At what biaxial strain in the (010) plane does Hf2TiNb2N5 (Immm) have a volume per atom of 11.020 Å³, within 0.020 Å³? PBEsol runs in VASP are used to find out. At 0, +0.75, +1.5 and +2.25 % a run is possible, and at no other setting.

At 0 %, the first result is 10.612 Å³. The value so far is too low. Since stretching a crystal usually gives it more volume, the next setting is +0.75 %. It gives 10.745 Å³.

A straight line through the last two runs reaches the target near +2.30 %. The nearest available setting is +2.25 %, which gives 11.007 Å³. Here the search ends, since the result is within the tolerance.